### Share of Ni replaced by Cu required for a specified density of states near the Fermi level in SrNi2As2 (I4/mmm)

The task is to determine the share of Ni replaced by Cu that brings the density of states near the Fermi level of SrNi2As2 (I4/mmm) to 0.65 states/eV per atom within 0.01 states/eV per atom. All runs use PBE in VASP 6.6.1. Only the settings 0, 25, 50, 75 and 100 % can be run.

A first calculation at 100 % returns 0.37 states/eV per atom. The extreme setting used first gave a value below the target, so the search continues on one side only, with 50 %. The result is 0.47 states/eV per atom. The step was too small. Going further, to 0 %, gives 0.65 states/eV per atom. This is within tolerance of the target, and the search ends.